To find a crystal among 11 crystals of three elements whose volume per atom equals 22.7 Å³ within 0.4 Å³, we calculated the volume per atom candidate by candidate using PET-OMAD-S in UPET.

The table below gives the known mean atomic mass for every candidate.

| candidate | structure | mean atomic mass (u) |
|---|---|---|
| YAgSn | P6_3mc | 105 |
| ZrPtSi2 | Pmn2_1 | 86 |
| ScAlN2 | Pmmn | 25 |
| Si3SnC4 | R3m | 31 |
| Zr3Si5C8 | P-4 | 32 |
| Hf3Si3N8 | P-6 | 52 |
| TiV2Si6 | C222 | 35 |
| SiGe4Sn | C2 | 73 |
| CdPb3S4 | R-3m | 108 |
| TaNbAl6 | C2/m | 54 |
| AgSiB | P6_3/mmc | 49 |

Among crystals of three elements, earlier results indicate that a higher mean atomic mass is mostly accompanied by a larger volume per atom. This relation was used to select the next candidate.

For the first candidate, Hf3Si3N8, we obtain a volume per atom of 13.4 Å³. This is below the target, so we turned to a crystal with a higher mean atomic mass, namely CdPb3S4 (108 u), which gives 24.1 Å³. Going by a linear estimate through the last two results, the target lies at a mean atomic mass near 101 u. Among the remaining crystals, YAgSn is closest with 105 u, and it gives 22.9 Å³. This candidate is accordingly the crystal in question, which brought the search to an end.